Goal: among 12 crystals that contain iridium, one with an effective hole mass of 0.681 mₑ, within 0.010 mₑ. The effective hole mass is calculated per candidate with r2SCAN in VASP. Known values of the minimum direct gap from earlier calculations are given for all candidates in the table below.

```
candidate              minimum direct gap (eV)
TaIrSi (half-Heusler)                      1.8
Hf4CoIr3Sb4 (P-43m)                        1.3
HfMnIrGe (F-43m)                           0.5
ZrIrSb (half-Heusler)                      2.1
SrTiGaIr (F-43m)                           1.1
AuIrS2 (R-3m)                              1.6
IrSnSe (P2_1/c)                            1.0
AuIrSe2 (R-3m)                             1.4
MgZrTlIr (F-43m)                           1.3
IrHS2 (R3m)                                1.8
MgZrAlIr (F-43m)                           1.7
MgTiGaIr (F-43m)                           1.4
```

Among crystals that contain iridium, a larger minimum direct gap has mostly gone with a larger effective hole mass in earlier results. The search uses this to choose candidates.

1. Starting with MgZrAlIr, we get 0.602 mₑ.
2. The result falls short of the target. We pick a crystal with a larger minimum direct gap, TaIrSi at 1.8 eV, and obtain 0.675 mₑ.

This crystal meets the target of 0.681 mₑ, and the search stops here.